Finding the share of O replaced by S that gives Li2O (antifluorite) a set lattice parameter a

We want to find the share of O replaced by S at which the lattice parameter a of Li2O (antifluorite) reaches 4.5872 Å, within 0.0500 Å. We answer this with calculations using PBEsol in the unnamed code. The runs are limited to 0, 25, 75 and 100 %.

At 100 %, the first run gives 5.6550 Å. The search started at one end of the range, and the result was too high. That leaves only the settings on one side. I chose 25 % for the next run. The result was 4.8863 Å. The result moved toward the target but fell short. We take a further step, to 0 %, and get 4.5797 Å. This is within the tolerance, and the search is finished.